We seek, among 16 crystals that contain potassium, a crystal with a minimum direct gap of 3.76 eV. A deviation of 0.20 eV is accepted. Each candidate is calculated separately with SCAN, using VASP 6.6.1. The mean atomic mass requires no new calculation. The table shows it for every candidate.

```
candidate	mean atomic mass (u)
KCdCO3F (P-6m2)	33
K3Bi (Fm-3m)	82
KLiTe (P4/nmm)	58
KMgF3 (cubic perovskite)	24
KZr2AlO6 (Amm2)	34
K2PtC2 (P-3m1)	59
KO (P6_3/mmc)	28
KLiS (P4/nmm)	26
K2PtF6 (P-3m1)	43
K4ZnP2 (R-3m)	41
KCl (rock salt)	37
KYSn2O6 (Fm-3m)	46
K2SnCl6 (P2_1/c)	46
K3ScCl6 (Fm-3m)	37
K2ZrAlBO6 (R3m)	28
KF (rock salt)	29
```

Earlier results for crystals that contain potassium show a pattern. Those with a higher mean atomic mass mostly have a smaller minimum direct gap. This guides the choice of candidates.

The search starts with K4ZnP2, which gives 1.39 eV. The value is too low. A lower mean atomic mass is called for, so KMgF3 comes next (24 u). The result is 8.68 eV. A linear estimate from the last two results points to a mean atomic mass near 35 u. The closest candidate left is KZr2AlO6, with 34 u. Its value is 3.88 eV. This is the crystal we were looking for.